### Finding a crystal with a given density among crystals of space group P-1

Which of 13 crystals of space group P-1 has a density of 0.84 g/cm³, to within 0.20 g/cm³? Calculations with PBEsol in VASP, one candidate at a time, answer this. For every candidate, the mean atomic mass is known in advance and is listed below.

```
candidate	mean atomic mass (u)
BaTeH6	33.87
LiBiSe2	93.47
ScAl3N4	22.74
SrSiH6	15.22
Rb	85.47
Al2Ru	51.68
Ge	72.63
MgO	20.15
Zn15Ni4	63.97
MgH2	8.77
BH8C2N	4.74
Al	26.98
BaSrTi2O6	41.67
```

The choice is guided by earlier results for crystals of space group P-1, in which candidates with a higher mean atomic mass mostly have a higher density. The search begins with BaTeH6, giving 2.42 g/cm³. The result is too high. Choosing a lower mean atomic mass, we take SrSiH6, whose mean atomic mass is 15.22 u, and get 2.65 g/cm³. Contrary to the rule of thumb, SrSiH6 takes us further from the target. The mean atomic mass evidently does not decide everything, and we carry on. Since the value is too high, a crystal with a lower mean atomic mass comes next. That is BH8C2N, at 4.74 u, and it yields 0.91 g/cm³. That makes this the crystal we were after, and the search is complete.